Selecting a candidate by density from crystals that contain phosphorus

This memo reports a search among 11 crystals that contain phosphorus for one with a density of 2.8 g/cm³, to within 0.1 g/cm³. Candidates are calculated one after another with rSCAN using GPAW.

For guidance, the table gives the already known mean atomic mass of every candidate.

```
candidate  structure  mean atomic mass (u)
Ga3AsP2        I-4m2                    58
Ga4As3P         Amm2                    67
Al4As3P         Amm2                    45
GaBP2          P-4m2                    36
Al4AsP3         Amm2                    34
Li3P           Fm-3m                    13
Al3P2N          P3m1                    26
GaIn3SbP3         Pm                    79
Mg3P2          Pn-3m                    27
In4As3P         Amm2                    89
In4Sb2AsP       P3m1                   101
```

Guided by earlier results for crystals that contain phosphorus, where a higher mean atomic mass mostly came with a higher density, the search picks candidates accordingly. The first candidate is GaBP2, and its density comes out as 3.7 g/cm³. The value is above target. A lower mean atomic mass should help, so Li3P (mean atomic mass 13 u) was run next and gives 1.6 g/cm³. A straight line through the last two results puts the target at a mean atomic mass of about 26 u. Of the remaining candidates, Al3P2N comes nearest (26 u), and it gives 2.6 g/cm³. Drawing a straight line through the last two points places the target near a mean atomic mass of 29 u. Mg3P2 (27 u) is nearest among those left and gives 2.1 g/cm³. Mg3P2 goes against the rule of thumb, showing that mean atomic mass does not fully determine the result. Further candidates follow. With the result too low, the search moves to Al4AsP3, whose mean atomic mass is 34 u, a higher value. It yields 2.7 g/cm³. The crystal meets the requirement, so no further candidates are checked. Total: five runs.